## Finding a target effective electron mass among crystals of three elements

The question here is which of 11 crystals of three elements reaches an effective electron mass of 0.207 mₑ, within 0.030 mₑ. Candidates are calculated one after the other with PBEsol, using CP2K. Earlier calculations give the minimum direct gap for every candidate, as shown in the following table.

\begin{tabular}{lrr}
\hline
candidate & structure & minimum direct gap (eV) \\
\hline
Y2Ge2Te5 & P-3m1 & 0.87 \\
YIn3C3 & P6\_3/mmc & 0.48 \\
Zn3TeO6 & R3 & 1.13 \\
HfGe3O8 & C2/m & 1.82 \\
LuGaO3 & C2/m & 3.01 \\
SnSiO4 & Pmma & 1.98 \\
HfNiSi & half-Heusler & 1.16 \\
GeC3O8 & C2 & 3.77 \\
TiGeO4 & R-3m & 3.93 \\
Cs3Bi2Br9 & P-3m1 & 2.36 \\
AlIn3N4 & P-43m & 0.47 \\
\hline
\end{tabular}

The choice of candidates is guided by earlier results for crystals of three elements. In these, a larger minimum direct gap has mostly come with a larger effective electron mass.

1. The first candidate is AlIn3N4, and its effective electron mass comes out as 0.065 mₑ.
2. The last result is too low, so a crystal with a larger minimum direct gap is next: Y2Ge2Te5, whose minimum direct gap is 0.87 eV. It gives 0.163 mₑ.
3. A linear estimate from the last two results places the target near a minimum direct gap of 1.05 eV. The closest remaining candidate is Zn3TeO6, at 1.13 eV. It gives 0.207 mₑ.

This is the crystal that was looked for, found after three runs.